**Search over biaxial strain in the (11-20) plane for a chosen volume per atom of AlBP2 (R3m)**

Calculations with PBE in SIESTA were used to find at which biaxial strain in the (11-20) plane the volume per atom of AlBP2 (R3m) came to 16.300 Å³, within 0.020 Å³. The available settings were limited to -1.5, -1, -0.5 and 0 %, and no runs were made at other values.

The run at 0 % came first and gave 16.432 Å³. The value so far was too high. Since stretching a crystal usually gives it more volume, the next run used −0.5 %, which gave 16.310 Å³. This was within the tolerance, and the search ended.